## Tuning the volume per atom of W5Mo2N7 (P-6m2) by strain along [0001] under uniaxial stress

The workflow varies the strain along [0001] under uniaxial stress for W5Mo2N7 (P-6m2). It stops when the calculated volume per atom is within 0.008 Å³ of 10.104 Å³. All runs use PBEsol in VASP. Calculations are restricted to the settings -2, -1, 0, +1 and +2 %.

A first calculation is made at 0 %. It returns 10.067 Å³. The current value is too low. It is known that stretching a crystal usually gives it more volume. The search therefore moves to +1 %, which gives 10.107 Å³. The result matches the target of 10.104 Å³ within the tolerance. No further runs are needed.